Calculations with PBEsol, performed in VASP, are used to determine the biaxial strain in the (11-20) plane at which Al2GaIn3N6 (P3m1) attains an effective hole mass of 0.270 mₑ, to within 0.006 mₑ. The set of settings at which calculations were possible is limited to -2.4, -1.2, 0 and +1.2 %.

A first run is made at −2.4 %, giving 0.381 mₑ.

A value that is too high at an extreme setting leaves only one direction open. Accordingly, −1.2 % was examined next, and it gave 0.353 mₑ.

The change was in the right direction but insufficient. Continuing in the same direction, a calculation at +1.2 % gives 0.267 mₑ.

The result at +1.2 %, 0.267 mₑ, satisfies the target, so +1.2 % is taken as the answer.